## Finding the biaxial strain in the (11-20) plane that gives GaN (wurtzite) a set minimum direct gap

At which biaxial strain in the (11-20) plane does GaN (wurtzite) reach a minimum direct gap of 2.367 eV, within 0.040 eV? G0W0@PBE calculations in VASP 6.6.1 answer this. Structures: relaxed with PBEsol before these calculations. Only the settings 0, +1.2, +2.4 and +3.6 % are available for runs.

A first run at 0 % yields 3.130 eV.
With the extreme setting the value is too high, which leaves settings on one side only. +1.2 % comes next and gives 2.896 eV.
A straight line through the last two runs reaches the target near +3.9 %. The nearest available setting, +3.6 %, gives 2.358 eV.
This lies within the tolerance. Done after three runs.